## Identifying a crystal with the required minimum direct gap among crystals of space group Pmn2_1

Calculations with RPBE in GPAW 26.7.0 are carried out on 10 crystals of space group Pmn2_1, one at a time, to find one with a minimum direct gap of 1.653 eV, within 0.080 eV. The geometries were taken from an earlier relaxation carried out with PBE. Each candidate is listed below together with its mean atomic mass, which is already known.

| candidate | mean atomic mass (u) |
|---|---|
| SiGeO4 | 27.45 |
| Al3AsP2 | 36.30 |
| ZrGeO4 | 37.98 |
| TaNbSe5 | 95.53 |
| GeSnO4 | 42.56 |
| HfTiNi2Sn2 | 96.86 |
| HfWO5 | 63.19 |
| TiGeO4 | 30.75 |
| TaNbO5 | 50.55 |
| TaNbS5 | 62.02 |

The selection of candidates is guided by earlier results for crystals of space group Pmn2_1, in which a higher mean atomic mass mostly goes with a smaller minimum direct gap.

The first candidate is HfWO5, whose minimum direct gap comes out as 0.950 eV.

The value lies below the target. The search therefore moves to GeSnO4, whose mean atomic mass of 42.56 u is lower, and obtains 0.751 eV.

Against the expected trend, GeSnO4 lies further from the target than before. The mean atomic mass evidently does not determine the result alone, and the search proceeds. Since the result falls short of the target, the next candidate should have a lower mean atomic mass. SiGeO4, at 27.45 u, is selected and yields 2.615 eV.

On a linear estimate from the last two results, the target corresponds to a mean atomic mass of about 35.25 u. The candidate nearest to this is Al3AsP2, at 36.30 u, and the calculation gives 1.396 eV.

Being below the target, this result points to a crystal with a lower mean atomic mass. TiGeO4, whose mean atomic mass is 30.75 u, gives 1.617 eV.

The value agrees with the target of 1.653 eV within the tolerance, so this crystal is the one being looked for.